Calculations with PBEsol in SIESTA were used to find the pressure at which TaNbN2 (Cm) has a density of 9.874 g/cm³, within 0.020 g/cm³. The answer has to be looked for among 0, 3, 6 and 12 GPa, since runs are possible at these settings only.

The search was started at 0 GPa, where 9.754 g/cm³ was obtained.

Because the result so far was too low and pressure raises the density, 6 GPa was chosen next. It gave 9.987 g/cm³.

A straight line through the last two runs reaches the target at about 3.1 GPa. The nearest available setting, 3 GPa, was run next and gave 9.872 g/cm³.

At 3 GPa, the value of 9.872 g/cm³ meets the target. The search took three runs.

For reference, the runs are collected in the table below, in order of execution.

| pressure (GPa) | density (g/cm³) |
|---|---|
| 0 | 9.754 |
| 6 | 9.987 |
| 3 | 9.872 |